Out of 8 crystals that contain titanium, which one has a formation energy of -0.795 eV/atom (within 0.080 eV/atom)? To find out, we calculated the formation energy for the candidates one after the other, using MACE-MPA-0 in MACE.

The table below lists the mean nearest-neighbour distance of each candidate, taken from earlier calculations.

| candidate | structure | mean nearest-neighbour distance (Å) |
|---|---|---|
| ZrTi2MoSi4 | C2/m | 2.52 |
| ZrTiN2 | Pmmn | 2.17 |
| Ba2TiRuO6 | P4/mmm | 2.18 |
| HfTiNb4Mn2P4 | Pm | 2.48 |
| Sr3Ti2PbO9 | P4/mmm | 2.14 |
| Ti2NbN3 | Cmmm | 2.12 |
| Zr3Ti3MoN7 | Cm | 2.15 |
| TiNbGa2 | Pmmm | 2.77 |

Previous results for crystals that contain titanium suggest that the mean nearest-neighbour distance and the formation energy tend to rise together: a larger mean nearest-neighbour distance mostly means a higher formation energy. We let this guide our choice.

1. First we calculated Zr3Ti3MoN7: -1.512 eV/atom.
2. Since this is too low, the next candidate should have a larger mean nearest-neighbour distance. We chose ZrTi2MoSi4 (2.52 Å) and got -0.551 eV/atom.
3. Drawing a straight line through the two latest results, we expect the target near a mean nearest-neighbour distance of 2.43 Å. The closest remaining candidate is HfTiNb4Mn2P4 at 2.48 Å, which gives -0.828 eV/atom.

That is close enough, so this is the one.